## Control of the bulk modulus of TaC (rock salt) by the share of Ta replaced by Nb

For TaC (rock salt), we search for the share of Ta replaced by Nb that gives a bulk modulus of 328.0 GPa, within 1.0 GPa, using PBEsol as implemented in VASP. We compute this quantity only at 0, 25, 50, 75 and 100 %.

The first run, at 0 %, gives 346.3 GPa. The search starts at one end of the range, where the value turns out too high. The remaining settings all lie on one side, and the run with 50 % returns 333.6 GPa. The straight line through the two most recent points crosses the target at roughly 72 %. Running at 75 %, as close as the settings allow, gives 328.1 GPa. This result lies within the tolerance, and the search ends.